**Searching crystals that contain selenium for a given mean nearest-neighbour distance**

Which of 13 crystals that contain selenium has a mean nearest-neighbour distance of 2.98 Å? A deviation of up to 0.02 Å is accepted. The mean nearest-neighbour distance is computed with LDA in CP2K, for one crystal after another.

Each candidate's mean atomic mass is available before the search starts. The values are as follows.

| candidate | mean atomic mass (u) |
|---|---|
| Zn2In2Se3S (P4/mmm) | 79 |
| Cr2Se3 (R-3) | 68 |
| CuBiSe2 (R3m) | 108 |
| Al8Te2Se3S3 (P3m1) | 50 |
| BiSbTe2Se (C2/m) | 133 |
| GeBi2Te2Se2 (R-3m) | 129 |
| GaAgSeS (R3m) | 72 |
| Pb2TeSe (C2/m) | 155 |
| Sc4Te3Se3 (P2/m) | 80 |
| Mo2Te3Se (P2_1/m) | 109 |
| Cd2SeS (P-4m2) | 84 |
| ZnAlAsSe (R3m) | 62 |
| CrHSe2 (Cmcm) | 53 |

Earlier results for crystals that contain selenium show that those with a higher mean atomic mass mostly have a larger mean nearest-neighbour distance. This guides the choice of candidates.

Pb2TeSe is calculated first. It gives 3.06 Å. The result lies above the target. The search moves to a lower mean atomic mass. The next candidate is BiSbTe2Se, with 133 u. It yields 2.99 Å. The target of 2.98 Å is met by this crystal. The search stops after two runs.